Search over biaxial strain in the (100) plane for a target in-plane stress in HfCoNiSi2 (I-4m2)

At which biaxial strain in the (100) plane does the in-plane stress of HfCoNiSi2 (I-4m2) reach 2.1 GPa, within 0.5 GPa? Calculations with PBEsol in the unnamed plane-wave code answer this question. For this search, the permitted settings are -1.5, -0.75, +0.75 and +1.5 % and no others.

A first run at +1.5 % results in 4.5 GPa. Because more stretching needs more tensile stress, a value that is too high calls for a move toward +0.75 %. The run there gives 2.3 GPa. Since the result falls within the tolerance of the target, the search ends.